## Volume per atom of Ti2CO2 (I-4m2) as a function of biaxial strain in the (110) plane

At which biaxial strain in the (110) plane does the volume per atom of Ti2CO2 (I-4m2) equal 12.45 Å³, within 0.04 Å³? PET-OMat-S+D3(BJ) calculations in UPET are used to answer this. Runs are available at -2.4, -1.2, 0, +1.2 and +2.4 % and at no intermediate or further settings.

The first run, at 0 %, gives 12.11 Å³. The result so far is too low. Since stretching a crystal usually gives it more volume, the next run used +2.4 %, which gave 12.45 Å³. This meets the target: at +2.4 %, the value is 12.45 Å³.